Using PBE in GPAW, runs at several settings of strain along [111] under uniaxial stress are made until the volume per atom of Mn6AlGaC2 (Fm-3m) lies within 0.01 Å³ of 11.00 Å³. Only the following settings are available: -1.6, -0.8, 0, +0.8 and +1.6 %.

To begin, 0 % is tried, giving 11.07 Å³. Known from physics: stretching a crystal usually gives it more volume. With the current value too high, the search moves to −1.6 % and obtains 11.00 Å³. Here the result meets the target of 11.00 Å³ within the tolerance, and the search is finished.